## Target band gap search across crystals that contain gallium

Task: among 9 crystals that contain gallium, locate one whose band gap lies within 0.050 eV of 1.196 eV. Each candidate gets its own LDA calculation in VASP 6.6.1. Before these calculations, another method, PBE, relaxes the crystal structures.

Known beforehand for all candidates, the mean atomic mass is:

```
candidate            mean atomic mass (u)
Li4GaBSb2 (R-3m)                    43.98
Ti2AlGa (Pmmm)                      48.11
Mg3Zn3Al3GaO12 (Cm)                 27.81
TiGaSb (Fdd2)                       79.78
Sc2Ga3InN6 (P3m1)                   41.50
Sc8Al2GaInN12 (P-1)                 31.93
ScAlGa2As4 (Pm)                     63.88
HfGa6W (C2/m)                       97.58
LiGaSe2 (R3m)                       58.65
```

Among crystals that contain gallium, a higher mean atomic mass mostly goes with a smaller band gap, according to earlier results. The search uses this to pick candidates.

LiGaSe2 goes first, with a band gap of 0.000 eV.

The result lies below the target. Next is Sc8Al2GaInN12, whose mean atomic mass is lower (31.93 u), and it yields 0.676 eV.

We need a higher value and turn to Mg3Zn3Al3GaO12, with a lower mean atomic mass of 27.81 u. It returns 2.356 eV.

End of search: three runs give no match. Going by the rule and the results, the wanted crystal needs a mean atomic mass from 27.81 u to 31.93 u. The remaining candidates all lie outside that window, and Sc8Al2GaInN12 comes closest with 0.676 eV.